**Searching over the biaxial strain in the (001) plane for a target density in SiGeSn2O8 (Pm)**

Using SevenNet 0.13.0 with SevenNet-l3i5, we search for the biaxial strain in the (001) plane at which the density of SiGeSn2O8 (Pm) equals 5.902 g/cm³ within 0.020 g/cm³. Calculations can only be run at the following settings: -3, -1.5, 0, +1.5 and +3 %.

At 0 %, the first calculation gives 6.056 g/cm³. The current value is too high, and stretching a crystal usually lowers its density. This points towards +1.5 %, where the result is 5.979 g/cm³. A linear estimate from the last two runs puts the target at about +3.0 %. The nearest setting we can use is +3 %, giving 5.904 g/cm³. The target of 5.902 g/cm³ is met within the tolerance, and the search ends here.

All of the runs mentioned in this section are set out in the table below, in order of when they were carried out.

```
strain (%)	density (g/cm³)
0	6.056
1.5	5.979
3	5.904
```